The density of crystals that contain gallium and the search for a prescribed value

It is asked which of 10 crystals that contain gallium has a density of 5.1 g/cm³, within 0.1 g/cm³. The density is calculated with PBE+D3(BJ) in CP2K for one candidate at a time.

The following table gives the mean atomic mass of the candidates, which is available before any calculation is made.

```
candidate	mean atomic mass (u)
GaTlSeS (P3m1)	96.3
GaInSbP (R3m)	84.3
Ga3AlN4 (Cm)	36.5
Al2GaP3 (P3m1)	36.1
AlGaIn2S6 (R3)	51.9
AlGaIn2P4 (P1)	56.3
Ga2TeS2 (I4/mmm)	66.2
Ga2Se3 (Cc)	75.3
GaInSe2 (R3m)	85.6
Ga3As2N (I-4m2)	62.2
```

The selection makes use of the observation, from earlier results for crystals that contain gallium, that a higher mean atomic mass is mostly accompanied by a higher density. As the first candidate, Al2GaP3 is taken. Its density comes out as 3.0 g/cm³. This result is too low, so a crystal with a higher mean atomic mass is taken next: GaInSbP, with a mean atomic mass of 84.3 u. It gives 5.1 g/cm³. The result lies within the tolerance of the target, so this is the crystal that was looked for, and the search is concluded after two runs.